## Search over uniaxial strain along x for a target energy above the undeformed crystal in BN (P6_3/mmc)

Using PBEsol in the unnamed plane-wave code, the uniaxial strain along x is varied until the energy above the undeformed crystal of BN (P6_3/mmc) lies within 1.0 meV/atom of 7.1 meV/atom. Only the settings +0.6, +1.2, +1.8, +2.4 and +3 % were available for the runs.

Starting at +0.6 %, the calculation gives 0.9 meV/atom. It is known that the energy rises as the crystal is deformed further. With the current value too low, this points to +1.2 %, and the result there is 3.5 meV/atom. The last step went the right way but not far enough, so the next run is at +1.8 %, further on. It gives 7.7 meV/atom. This is within the tolerance, and the search ends after three runs.